# Finding a crystal with a wanted electron affinity among films with (11-20) faces

Which of these 12 films with (11-20) faces reaches an electron affinity of 3.52 eV, to within 0.05 eV? To find out, we run r2SCAN calculations in the unnamed code, one crystal after another. Structure relaxation was done in an earlier step, using PBEsol.

For reference, the candidates and their band gaps from earlier calculations are:

| candidate | crystal structure | film | band gap (eV) |
|---|---|---|---|
| In2TlP3(11-20) | P3m1 | 4.2 Å | 1.836 |
| TaSiC2(11-20) | R3m | 6.4 Å | 0.310 |
| GaIn2Sb3(11-20) | P3m1 | 9.0 Å | 0.899 |
| Si3GeSn2C4(11-20) | R3m | 3.4 Å | 0.947 |
| Zn3Hg2S5(11-20) | R3m | 7.8 Å | 1.827 |
| Ga3AlAs4(11-20) | R3m | 6.0 Å | 0.440 |
| Al2InAsP2(11-20) | P3m1 | 6.0 Å | 0.781 |
| SiGe2Pb(11-20) | P3m1 | 8.3 Å | 0.351 |
| Zn3CdO4(11-20) | P3m1 | 4.9 Å | 1.675 |
| Ge3Sn(11-20) | P3m1 | 6.2 Å, H-capped | 2.042 |
| In2AgAuO4(11-20) | P-6m2 | 4.9 Å | 0.271 |
| GaIn2As3(11-20) | P3m1 | 4.2 Å | 1.849 |

Previous results for films with (11-20) faces show electron affinity mostly decreasing as band gap increases, so the candidates are chosen with that in mind.

We start with In2TlP3(11-20), which gives 3.63 eV. We need to come down, so we try Ge3Sn(11-20), whose band gap of 2.042 eV is larger. The calculation gives 3.08 eV. The last two results, joined by a straight line, point to a band gap near 1.877 eV. Running GaIn2As3(11-20), whose band gap of 1.849 eV is the nearest among those left, gives 3.52 eV. The result lies within the tolerance, which makes this crystal the answer.